# Screening crystals of three elements for a target value of the density

Among 11 crystals of three elements, one is sought whose density equals 2.913 g/cm³ within 0.300 g/cm³. The candidates are calculated one after the other with PBEsol in VASP 6.6.1. The following table gives the mean atomic mass of all candidates, as known beforehand.

```
candidate,structure,mean atomic mass (u)
HfNb3O8,Pmmm,49
YNbSe4,P-4m2,83
Al8AsP7,R3,32
Cs2PdF6,Fm-3m,54
Cd4TeSe3,P3m1,102
B4SbP3,P-43m,32
ZrHf2N4,R3m,72
Ta2NbN3,Amm2,83
Ba3Al2Si2,Immm,75
Pd5PtSi3,Amm2,90
CaAgO2,Cmme,45
```

The choice is guided by earlier results for crystals of three elements: where the mean atomic mass is higher, the density is mostly higher as well.

The search begins with Cs2PdF6. Its density is calculated to be 4.519 g/cm³.

As the value exceeds the target, the next candidate should have a lower mean atomic mass. This is CaAgO2, at 45 u, which gives 5.709 g/cm³.

The value for CaAgO2 departs from the target, contrary to expectation from the mean atomic mass. Other factors evidently play a part. The search proceeds. Since the value is too high, a candidate with a lower mean atomic mass is chosen, namely Al8AsP7 (32 u). The calculation gives 2.785 g/cm³.

This crystal therefore satisfies the condition, and the search ends after three runs.